# Identification of a crystal with a given elastic constant C11 from among crystals of three elements

Using PBE in CP2K, the elastic constant C11 is calculated for one candidate after another, in order to find which of 9 crystals of three elements reaches 123.2 GPa within 8.0 GPa.

The volume per atom of each candidate is known from earlier calculations and is listed below.

```
candidate                 volume per atom (Å³)
TaNbP2 (P-6m2)                          15.982
YInN2 (R-3m)                            13.999
CuWO3 (cubic perovskite)                11.666
TiNiSn (half-Heusler)                   17.802
Al2NiRh (P4/mmm)                        12.902
Hf2PC (P-3m1)                           15.048
Cs6I4O (R-3c)                           53.775
HfPtSi (half-Heusler)                   18.813
La3PbC (Pm-3m)                          29.317
```

The choice is guided by earlier results for crystals of three elements: where the volume per atom is larger, the elastic constant C11 mostly takes a smaller value.

1. The first crystal calculated is Al2NiRh, with a result of 236.3 GPa.
2. The result lies above the target. The next choice is therefore La3PbC, whose volume per atom of 29.317 Å³ is larger. Its result is 119.9 GPa.

This lies within the tolerance, and the crystal is accordingly the one sought.